# A screen of crystals of three elements for a target maximum zone-centre phonon frequency without LO shift

Among 12 crystals of three elements, we look for one with a maximum zone-centre phonon frequency without LO shift of 395 cm⁻¹, within 10 cm⁻¹, calculating the maximum zone-centre phonon frequency without LO shift with MACE-MPA-0 in MACE for one candidate at a time.

Earlier calculations give the volume per atom for every candidate, as summarised in the following table.

```
candidate	structure	volume per atom (Å³)
Al8P7N	R3m	19.433
Hf3InN4	Pm-3m	11.948
ZrNiGe2	P4/nmm	16.384
SrGaIn	Pnma	27.099
GaCuO2	P3m1	12.665
Ga5As4P	I-4m2	23.058
BaClF	P4/nmm	24.389
CoPdSn2	Pnnm	18.997
HfSnO3	R3m	14.898
LaYSe3	P3m1	28.912
Ti2NbAl3	P-3m1	16.464
Hf2Al3Ir	R-3m	16.942
```

Among crystals of three elements, a larger volume per atom has mostly gone together with a lower maximum zone-centre phonon frequency without LO shift in earlier results. This trend guides which candidate we try next.

The search starts with CoPdSn2, which gives 202 cm⁻¹. Since the value is too low, the next candidate should have a smaller volume per atom. We chose GaCuO2, with 12.665 Å³, and found 556 cm⁻¹. From a linear estimate based on the last two results, the target corresponds to a volume per atom near 15.545 Å³. The closest remaining candidate is HfSnO3 (14.898 Å³), which yields 540 cm⁻¹. Being above the target, this calls for a candidate with a larger volume per atom. Hf2Al3Ir, at 16.942 Å³, gives 390 cm⁻¹. That result lies within the tolerance, which makes this crystal the one sought. The search took four runs in total.